From a set of 13 crystals of four elements, a crystal with a volume per atom of 27.9 Å³, within 0.7 Å³, is to be found. For this, PET-OMAD-S calculations in UPET 0.3.1 are carried out on one candidate after another.

For all candidates, the mean atomic mass is available beforehand, as listed below.

```
candidate	structure	mean atomic mass (u)
Sc4AlInN6	Pmmm	33.8
Sc3AlGaN5	Cm	30.2
MgZn3HgS5	R3m	58.1
HfSi3Ge2C2	P3m1	54.0
ScZn2Se3F	P-6m2	61.7
CsSnI2Cl	Pmmm	108.2
Ba2Mg4SbAs3	Cm	71.8
Li2Ga2HgAs	P3m1	71.5
GaIn2SbAs4	I-4	90.1
GaInAsP	P3m1	72.6
HfTiCN	R-3m	63.1
Al2GaIn4P7	R3m	57.1
SrCaZr2O6	P4/mmm	40.6
```

Earlier results for crystals of four elements show that those with a higher mean atomic mass mostly have a larger volume per atom. This guides the choice of candidates.

1. The first crystal taken up is Al2GaIn4P7, and its volume per atom is found to be 23.2 Å³.
2. Since the value falls short of the target, the next candidate should have a higher mean atomic mass. The calculation for Li2Ga2HgAs, whose mean atomic mass is 71.5 u, gives 18.8 Å³.
3. The value for Li2Ga2HgAs lies further from the target than before, although the rule of thumb suggested otherwise. Factors other than the mean atomic mass therefore play a role. The search is continued. As the value is too low, a candidate with a higher mean atomic mass is selected, namely GaIn2SbAs4, with 90.1 u. Its result is 28.2 Å³.

With this result inside the tolerance, the search identifies this crystal as the one sought.